**Tuning the minimum direct gap of ZnTe (zinc blende) by biaxial strain in the (111) plane**

Which biaxial strain in the (111) plane gives ZnTe (zinc blende) a minimum direct gap of 1.693 eV, within 0.010 eV? Runs with r2SCAN in VASP settle it. The available settings are 0, +0.75, +1.5 and +2.25 %, and no others can be run.

Starting at +2.25 % gives 1.500 eV. Starting at the extreme setting left a value that is too low. Every remaining setting lies on one side. The next run uses +1.5 % and gives 1.594 eV. By a straight line through the last two points, the target lies at about +0.71 %. +0.75 % is the nearest setting and gives 1.693 eV. This is within the tolerance of the target, so the search ends.